The task is to identify, among 12 crystals that contain strontium, a crystal whose effective electron mass equals 0.364 mₑ within 0.020 mₑ. Calculations are performed with LDA in SIESTA for one candidate at a time.

Earlier calculations provide the minimum direct gap for every candidate, and these values are collected in the table below.

| candidate | minimum direct gap (eV) |
|---|---|
| NaSrP (P-62m) | 1.222 |
| SrSc2B2O7 (R32) | 4.561 |
| SrCN2 (R-3m) | 4.198 |
| Sr2ZrSnO6 (I4/m) | 4.013 |
| SrBrF (P4/nmm) | 5.236 |
| SrTaNO2 (P4mm) | 0.638 |
| SrPbSe2 (R-3m) | 1.440 |
| Sr3SeS2 (P-3m1) | 2.646 |
| SrZrAl2O6 (I-42m) | 2.778 |
| Sr3Ga2Cl2O5 (I4/mmm) | 2.721 |
| BaSrZr2O6 (Pmm2) | 3.419 |
| SrCdAsF (P4/nmm) | 1.038 |

Since earlier results for crystals that contain strontium show a larger effective electron mass mostly accompanying a larger minimum direct gap, this relation serves as a guide in the search.

The calculation for SrSc2B2O7, the first candidate, yields 0.574 mₑ.

Since the result lies above the target, we turn to a crystal with a smaller minimum direct gap, namely BaSrZr2O6 at 3.419 eV. It gives 0.542 mₑ.

Because the last result is too high, we move to Sr3SeS2, whose minimum direct gap of 2.646 eV is smaller. The calculation yields 0.364 mₑ.

The crystal therefore matches the target within the tolerance and is the one the search was looking for.